I looked for the share of C replaced by P at which the lattice parameter a of SiC (zinc blende) hits 4.417 Å (tolerance 0.005 Å), using MACE-MPA-0 in MACE. Runs are only available at 0, 3.7, 6.25 and 12.5 %.

Starting at 12.5 %: 4.482 Å. The value from the first run, at the edge of the available settings, is too high. That leaves one direction only, and 6.25 % gives 4.435 Å.

Drawing a straight line through the last two results gives about 3.9 %. At 3.7 %, the closest setting, the result is 4.417 Å. That meets the target of 4.417 Å within the tolerance, so no further runs are needed.